# Screening crystals that contain lithium by effective electron mass

Question: which of the 12 crystals that contain lithium reaches an effective electron mass of 0.287 mₑ, within 0.010 mₑ? It is answered by calculating one candidate at a time with PBEsol+D3(BJ) in SIESTA. Given data: the band gap of every candidate, taken from earlier calculations.

| candidate | band gap (eV) |
|---|---|
| LiBiBr2Cl2 (Cmmm) | 2.5 |
| LiInO2 (I4_1/amd) | 2.0 |
| Li2S (rutile) | 2.6 |
| LiC (Immm) | 2.8 |
| NaLi3O2 (Pn-3m) | 4.0 |
| CsLiSnN2 (P-4m2) | 0.6 |
| Na7LiO4 (P-43m) | 2.4 |
| Na5Li3O4 (P-43m) | 2.9 |
| Na5Li3Te4 (P-43m) | 2.6 |
| Li2CdSnS4 (I-42m) | 1.9 |
| K2LiBiCl6 (P4/mmm) | 1.3 |
| Li3SbO4 (P-43m) | 3.3 |

Among crystals that contain lithium, a larger band gap has mostly gone with a larger effective electron mass in earlier results, so the search uses this as a guide.

Candidate one, NaLi3O2, has an effective electron mass of 0.518 mₑ.

To bring the value down, LiC is taken next, since its band gap is smaller (2.8 eV). The result is 0.523 mₑ.

With LiC, the result moved away from the target, which the rule of thumb did not predict. Band gap is not everything, and the search continues. Since the value is too high, the search moves to a smaller band gap. The choice is Li2CdSnS4 (1.9 eV), which gives 0.240 mₑ.

Drawing a straight line through the last two results gives a band gap of about 2.0 eV for the target. Next, then, is LiInO2 (2.0 eV), with 0.291 mₑ.

Here the crystal meets the target of 0.287 mₑ, and no further candidates need checking.